Among 9 crystals of space group Pm, the aim was a band gap of 2.16 eV to within 0.05 eV. Each candidate was calculated in turn with r2SCAN+D3(BJ) in GPAW 26.7.0. Structural relaxation had been done separately, with PBEsol. Each candidate's mean atomic mass, known beforehand, is listed here.

```
candidate     mean atomic mass (u)
GaIn3N4                      58.78
Mg2Hg2Te3Se                 113.95
Al2Ga3In3As8                 75.44
AlGa3SbAs2P                  67.34
Al2Ga2AsP3                   45.16
Ga2In2AsP3                   67.12
ZnHg3TeSe2S                 123.09
Al2In2AsP3                   56.43
ZnGa6SiN8                    38.99
```

Among crystals of space group Pm, earlier results had shown that the band gap was mostly smaller where the mean atomic mass was higher. We used this to pick candidates. First, Ga2In2AsP3 was calculated and gave 0.69 eV. To bring the value up, we picked ZnGa6SiN8, with a lower mean atomic mass of 38.99 u, and obtained 2.15 eV. It met the target of 2.16 eV, so no further crystals were examined.